Screening crystals with the half-Heusler structure for a target net spin moment per atom

The task is to find which of 10 crystals with the half-Heusler structure has a net spin moment per atom of 1.52 μB, within 0.04 μB. The net spin moment per atom is calculated for one candidate at a time with PBE in Quantum ESPRESSO. The table below lists the volume per atom of each candidate, taken from earlier calculations.

```
candidate  volume per atom (Å³)
MnPdSb                   20.070
CoNiSi                   12.920
MnNiSb                   17.201
CuClF                    14.781
MnPtSb                   20.156
MnNiAs                   14.966
VPtSi                    16.393
MnAuSb                   22.343
CoMoSi                   14.215
MnCoAs                   14.179
```

The selection relies on a trend seen in earlier results for crystals with the half-Heusler structure: a larger volume per atom mostly accompanies a larger net spin moment per atom. The first calculation, for MnPdSb, gives 1.36 μB. As the result lies below the target, MnPtSb is chosen next for its larger volume per atom of 20.156 Å³. It yields 1.35 μB. Contrary to expectation from the volume per atom, the result for MnPtSb is further from the target. The search proceeds with the remaining candidates. As the result lies below the target, MnAuSb is chosen next for its larger volume per atom of 22.343 Å³. It yields 1.54 μB. This meets the target within the tolerance, and the crystal sought is thus identified.